We look for a crystal among 10 crystals that contain arsenic with a minimum direct gap of 0.653 eV. A result within 0.030 eV counts. Each candidate is calculated on its own with r2SCAN+rVV10 in VASP.

Earlier calculations give the formation energy for each candidate. They are listed in the table below.

| candidate | structure | formation energy (eV/atom) |
|---|---|---|
| In2AsP | Pmn2_1 | -0.3465 |
| AlGaSbAs | Pmm2 | -0.3261 |
| SnAsBr | P3m1 | -0.3271 |
| Al2SbAs | R3m | -0.3702 |
| GaBAs2 | P-6m2 | 0.5661 |
| Sb2As4Te8S | C2/m | -0.0288 |
| PbAs2O6 | P-31m | -1.4982 |
| Ga3AsSeS2 | Cm | -0.1410 |
| In4AsP3 | Amm2 | -0.3457 |
| ScPbAsBr2 | P-6m2 | -0.8178 |

The choice was guided by earlier results for crystals that contain arsenic. In that group, those with a higher formation energy mostly have a smaller minimum direct gap.

Our first candidate is Sb2As4Te8S, with a calculated minimum direct gap of 0.421 eV. This is too low. So we pick a crystal with a lower formation energy: AlGaSbAs, with -0.3261 eV/atom. It gives 0.653 eV. This result is within the tolerance, so the search is over. This is the crystal we wanted.